At which pressure does the density of BaZrAl2O6 (R32) reach 5.77 g/cm³, within 0.01 g/cm³? Calculations with PBE in VASP are used to find out. Runs can be done only at 0, 2, 4 and 6 GPa, and at no other settings.

First up is 0 GPa, giving 5.61 g/cm³. 4 GPa comes next, because the value is too low and pressure raises the density. This run gives 5.74 g/cm³. The last step went the right way but not far enough, so the next run goes further, to 6 GPa. It gives 5.81 g/cm³. None of the available settings works. Results for 4 GPa and 6 GPa lie on either side of 5.77 g/cm³, and there is no setting in between. Of the two, 4 GPa is closer at 5.74 g/cm³, and a straight-line estimate reaches 5.77 g/cm³ at about 4.9 GPa.